The goal is to find, among 12 crystals that contain selenium, one with a minimum direct gap of 0.44 eV ± 0.09 eV. Each candidate is calculated with r2SCAN in VASP.

The candidates and their known mean atomic masses are listed here.

<table>
<tr><th>candidate</th><th>mean atomic mass (u)</th></tr>
<tr><td>NbCu3Se2S2 (Cmm2)</td><td>63</td></tr>
<tr><td>Cs2Se (P6_3/mmc)</td><td>115</td></tr>
<tr><td>Mg2Zn2Te3Se (Fmm2)</td><td>80</td></tr>
<tr><td>LaAgSeO (P3m1)</td><td>85</td></tr>
<tr><td>Sn2Pb3Se4S (R3m)</td><td>121</td></tr>
<tr><td>Cd2Pb3Se5 (C2/m)</td><td>124</td></tr>
<tr><td>KGaSe2 (I-42d)</td><td>67</td></tr>
<tr><td>Ge2PbSe3 (P-3m1)</td><td>98</td></tr>
<tr><td>Ge3Te2Se (P-3m1)</td><td>92</td></tr>
<tr><td>HgCdSe2 (Cm)</td><td>118</td></tr>
<tr><td>BeSe (wurtzite)</td><td>44</td></tr>
<tr><td>AlAgSeS (I2_12_12_1)</td><td>61</td></tr>
</table>

Previous results for crystals that contain selenium show mean atomic mass and minimum direct gap moving in opposite directions in most cases, with a higher mean atomic mass usually paired with a smaller minimum direct gap. This guides the selection.

1. The search begins with KGaSe2, whose minimum direct gap is 2.30 eV.
2. Too high. The next candidate, Ge2PbSe3, has a higher mean atomic mass of 98 u and gives 0.17 eV.
3. A straight line through the last two results puts the target at a mean atomic mass of about 94 u. Of the remaining candidates, Ge3Te2Se comes nearest (92 u) and gives 0.23 eV.
4. Below the target, so the search turns to a lower mean atomic mass. LaAgSeO, at 85 u, yields 0.28 eV.
5. Since the value is too low, we choose Mg2Zn2Te3Se, whose mean atomic mass is lower at 80 u. The result is 2.04 eV.

Status: no hit. The results collected so far and the search rule narrow the mean atomic mass of the wanted crystal to between 80 u and 85 u. None of the candidates not yet run lies inside this window. The closest value was 0.28 eV, for LaAgSeO.